### Share of Al replaced by In needed for a given shear modulus in AlP (zinc blende)

At what share of Al replaced by In does the shear modulus of AlP (zinc blende) come to 38.47 GPa, within a tolerance of 0.90 GPa? Calculations with r2SCAN in VASP are used to find out. Calculations for this entry are available only at 0, 25, 50, 75 and 100 %.

Starting at 25 %, the calculation gives 46.77 GPa.

Since the result is too high and one run cannot indicate the direction, 75 % is tried next, with the result 37.99 GPa.

The value is close enough to the target of 38.47 GPa, which ends the search after two runs.

Exactly 38.47 GPa would correspond, by interpolation between the runs, to about 72.3 %.